**Tuning the lattice parameter a of Ba2HfTiO6 (Fm-3m) by pressure**

For Ba2HfTiO6 (Fm-3m), the lattice parameter a depends on the pressure. This search finds the pressure that gives a lattice parameter a of 8.175 Å, within 0.009 Å. The calculations are done with PET-OMat-S in UPET. The available settings are limited to 0, 3, 6 and 12 GPa.

Run one uses 0 GPa. It yields 8.230 Å. The current value is too high. It is known that pressure usually shortens the lattice parameters. The search therefore moves to 6 GPa, which gives 8.134 Å. The linear estimate through the two latest points is 3.4 GPa. Rounded to an available setting, this is 3 GPa. The calculation there gives 8.180 Å. The result matches the target of 8.175 Å within the tolerance. No further runs are needed.